Runs with PBEsol in Quantum ESPRESSO are used to determine the pressure at which TiTaRu2 (P4/mmm) has a Fermi velocity of 3.170 ×10⁵ m/s, within 0.007 ×10⁵ m/s. Calculations are available only at 0, 2, 4 and 8 GPa.

The initial calculation, at 4 GPa, returns 3.226 ×10⁵ m/s. The value is above the target. One run alone does not indicate the direction, so a second is made at 0 GPa, giving 3.149 ×10⁵ m/s. On a linear estimate from the two latest runs, the target lies near 1.1 GPa. The nearest setting is 2 GPa, giving 3.186 ×10⁵ m/s. The search ends without a match. Settings 0 GPa and 2 GPa are neighbours whose results bracket 3.170 ×10⁵ m/s, yet both fall outside the tolerance. Of the two, 2 GPa comes closest at 3.186 ×10⁵ m/s. Linear interpolation puts the target at roughly 1.1 GPa.